Calculations with PBEsol in SIESTA 5.4.2 search 8 crystals of space group P4/nmm for a density of 2.9 g/cm³, within 0.1 g/cm³. One candidate is calculated at a time.

For all candidates, the mean atomic mass is known in advance. The values are as follows.

```
candidate  mean atomic mass (u)
ScTiN2                    30.21
ScHfAl                    83.48
BaAlGeF                   63.98
TaVN                      81.97
ZrCuGe2                   75.01
BaIF                      94.41
KMgAs                     46.11
ScAlN2                    24.99
```

For crystals of space group P4/nmm, earlier results link a higher mean atomic mass with a higher density in most cases. The choice of the next candidate followed this rule.

The search begins with BaAlGeF, which gives 4.9 g/cm³. The result is too high. The next crystal, KMgAs, has a lower mean atomic mass of 46.11 u. It yields 2.9 g/cm³. This is the crystal that was looked for. No further crystals were checked.